### Target formation energy: a search among crystals that contain aluminium

The aim is to find, among 13 crystals that contain aluminium, one with a formation energy of −0.61 eV/atom within 0.10 eV/atom. Candidates are calculated one by one using MACE-MPA-0 in MACE 0.3.16. The volume per atom of each candidate is known from earlier calculations and is listed below.

```json
[
  {"candidate": "AlGa2P3", "structure": "Cc", "volume per atom (Å³)": 21.0},
  {"candidate": "TiAl4Co", "structure": "Amm2", "volume per atom (Å³)": 14.6},
  {"candidate": "YbLaAl2O6", "structure": "P-3m1", "volume per atom (Å³)": 12.9},
  {"candidate": "Al8CoNi4Cu", "structure": "P2/m", "volume per atom (Å³)": 13.3},
  {"candidate": "AlIn2Cu3O6", "structure": "C2/m", "volume per atom (Å³)": 12.9},
  {"candidate": "AlAg6Sb", "structure": "Pmm2", "volume per atom (Å³)": 18.7},
  {"candidate": "Sc2AlGa3N6", "structure": "Pm", "volume per atom (Å³)": 10.2},
  {"candidate": "AlNO4", "structure": "P3_121", "volume per atom (Å³)": 10.3},
  {"candidate": "Li2LaAl", "structure": "Heusler", "volume per atom (Å³)": 21.0},
  {"candidate": "Lu2ScAlO6", "structure": "P-6m2", "volume per atom (Å³)": 12.3},
  {"candidate": "SrZnAl2As", "structure": "P3m1", "volume per atom (Å³)": 23.5},
  {"candidate": "AlInSbP", "structure": "P-4m2", "volume per atom (Å³)": 27.7},
  {"candidate": "YScAlInN4", "structure": "Cm", "volume per atom (Å³)": 12.4}
]
```

The search draws on a trend seen in earlier results for crystals that contain aluminium, where a larger volume per atom mostly comes with a higher formation energy.

First, TiAl4Co is calculated, giving −0.34 eV/atom.

Since the value is too high, YbLaAl2O6 is tried next because of its smaller volume per atom of 12.9 Å³. Its result is −3.01 eV/atom.

A linear estimate from the last two results suggests a volume per atom of roughly 14.4 Å³. The nearest remaining candidate is Al8CoNi4Cu, at 13.3 Å³, which yields −0.54 eV/atom.

The value is close enough to −0.61 eV/atom, so this is the crystal required.